The question considered here is which biaxial strain in the (10-10) plane gives AlN (wurtzite) a density of 3.14 g/cm³, to within 0.01 g/cm³. It is answered with PW91 calculations carried out in GPAW 26.7.0. The set of settings at which calculations were possible is limited to -1, -0.5, 0, +0.5 and +1 %.

The first calculation, at 0 %, gives 3.19 g/cm³. At this stage the result is too high. It is known that stretching a crystal usually lowers its density, and the search therefore moves to +0.5 %. This setting gives 3.17 g/cm³. A straight line through the last two results reaches the target at about +1.25 %. The nearest available setting is +1 %, which gives 3.14 g/cm³. The search is thus complete after three runs: +1 % gives 3.14 g/cm³, which is within the tolerance.